A crystal with a set electron affinity among films that contain germanium

Looking among 13 films that contain germanium for an electron affinity of 3.48 eV within 0.04 eV. Electron affinity is calculated for one candidate at a time, with PBEsol in VASP. Band gap for each candidate, from earlier calculations:

```
candidate          crystal structure             film  band gap (eV)
SiGe2Sn(110)                   I-42d  8.2 Å, H-capped            1.1
Al2Ge2O7(001)                   C2/c            4.6 Å            3.3
Ge5C3(010)                        Cm            5.0 Å            0.6
Zn2GeSnAs4(100)                  I-4            5.7 Å            0.2
GeSnPCl(11-20)                   R3m            7.8 Å            0.4
Ge3SnTe4(010)                     Cm           10.6 Å            0.4
Ge4Te2SeS(010)                    Cm           10.0 Å            0.6
Si2GeC(010)                       Cm            3.5 Å            0.9
Si3Ge2C(100)                    Imm2            3.6 Å            0.8
Si3Ge2Sn(010)                   Imm2  4.0 Å, H-capped            1.5
Ge2Sn(100)                      C2/m  6.3 Å, H-capped            0.8
AuGe2SbTe5(11-20)               P3m1            4.2 Å            0.4
GeS(11-20)                       R3m           16.9 Å            0.6
```

The choice is guided by earlier results for films that contain germanium: where the band gap is larger, the electron affinity is mostly smaller.

Run 1 is Ge3SnTe4(010), with electron affinity at 4.24 eV. The result is too high, so Si3Ge2Sn(010) follows, its band gap larger at 1.5 eV. Result 3.29 eV. By a straight line through the last two points, the target lies near 1.3 eV in band gap. SiGe2Sn(110) (1.1 eV) is nearest and gives 3.47 eV. That meets the target. The search ends with this crystal after three runs.